Among 9 crystals of space group Imm2, one is sought whose maximum zone-centre phonon frequency without LO shift equals 485 cm⁻¹ within 10 cm⁻¹. Each candidate is calculated in turn with SevenNet-0 in SevenNet 0.13.0. From earlier calculations, the bulk modulus is known for every candidate. The values are shown below.

| candidate | bulk modulus (GPa) |
|---|---|
| BaRu2SnO6 | 111.33 |
| AlGa4As5 | 59.97 |
| ZrTiNbN3 | 282.49 |
| In3SbAsP | 42.52 |
| Cd2PbTe2Se | 32.95 |
| ZrHfTiN3 | 284.93 |
| TiNbO4 | 91.93 |
| HfTaCrN3 | 271.62 |
| TaNbAsP | 171.21 |

The choice is guided by earlier results for crystals of space group Imm2, in which a higher bulk modulus was mostly accompanied by a higher maximum zone-centre phonon frequency without LO shift. The search begins with AlGa4As5, and the calculation gives 307 cm⁻¹. The value falls short of the target. The next choice is TaNbAsP, which has a higher bulk modulus of 171.21 GPa, and the calculation gives 315 cm⁻¹. Because the last result is too low, the search moves to a crystal with a higher bulk modulus, namely ZrHfTiN3 (284.93 GPa). The result is 482 cm⁻¹. This crystal meets the target of 485 cm⁻¹ within the tolerance, and the search ends after three runs.